Of 11 crystals of space group P2_1/m, the aim was to identify one with a formation energy of −1.277 eV/atom, to within 0.040 eV/atom. The formation energy was obtained with PBE+D3(BJ) in GPAW 26.7.0, candidate by candidate.

Values of the mean nearest-neighbour distance for all candidates came from earlier calculations and are shown below.

| candidate | mean nearest-neighbour distance (Å) |
|---|---|
| MoTe2 | 2.7217 |
| Sn2SeS3 | 2.6039 |
| NbWTe4 | 2.7611 |
| HfTeS2 | 2.5795 |
| MgHgI4 | 2.7738 |
| TiSeS | 2.4485 |
| MoSnSe4 | 2.6121 |
| SbAsTe2Se | 2.8372 |
| TiSnSe4 | 2.5885 |
| Nb2O5 | 1.8309 |
| W2TeSe3 | 2.5650 |

For crystals of space group P2_1/m, a larger mean nearest-neighbour distance had mostly coincided with a higher formation energy in earlier results, so candidates were selected with this in mind.

The calculation for MoSnSe4, the first candidate, gave −0.355 eV/atom. This was too high, so a crystal with a smaller mean nearest-neighbour distance was tried next: TiSeS, with a mean nearest-neighbour distance of 2.4485 Å. It gave −1.276 eV/atom. This was the crystal that had been sought, and the search ended there.